**Finding the biaxial strain in the (0001) plane that gives HfSe2 (CdI2 type) a desired band gap**

At which biaxial strain in the (0001) plane does the band gap of HfSe2 (CdI2 type) come to 0.567 eV, within a tolerance of 0.020 eV? To answer this, a series of GLLB-SC calculations was run in GPAW. Before these calculations were carried out, the crystal structures had been relaxed with a different method, PBE+D3(BJ). Calculations are available only at -1.6, -0.8, 0, +0.8 and +1.6 %, so the answer can be given only in terms of these settings.

A first calculation at 0 % gives a value of 0.896 eV.

This value is above the target, and to find out which way to proceed a second run is made at −1.6 %, which gives 0.569 eV.

Since this agrees with the target of 0.567 eV within the tolerance, no further runs are needed.